We look for the biaxial strain in the (001) plane that gives SiSn3O8 (Immm) a density of 6.02 g/cm³, within 0.01 g/cm³, using PBE calculations in SIESTA. The available runs cover 0, +0.75, +1.5 and +2.25 % and nothing in between.

The search opens at 0 %, where the result is 6.09 g/cm³. So far the result is too high, and stretching a crystal usually lowers its density. That points the search toward +0.75 %, where the value becomes 6.02 g/cm³. This result falls inside the tolerance, and the search stops here.